At which strain along [0001] under uniaxial stress does WMoTe4 (P-6m2) have a band gap of 0.56 eV, to within 0.01 eV? We address this with PBE+D3(BJ) calculations in GPAW. Calculations could be carried out at -3.6, -2.4, -1.2 and 0 % and at no other settings.

The first run, at 0 %, gives 0.63 eV. Since the first setting lies at one end of the range, a result that is too high leaves only one side open. The search moves to -2.4 %. This run gives 0.47 eV. A straight line through the last two runs reaches the target at about -1.0 %. The nearest available setting is -1.2 %. It gives 0.56 eV. The result is within the tolerance. No further runs are needed.

The table below lists all runs described above, in the order in which they were made.

```json
[
  {"strain (%)": 0, "band gap (eV)": 0.63},
  {"strain (%)": -2.4, "band gap (eV)": 0.47},
  {"strain (%)": -1.2, "band gap (eV)": 0.56}
]
```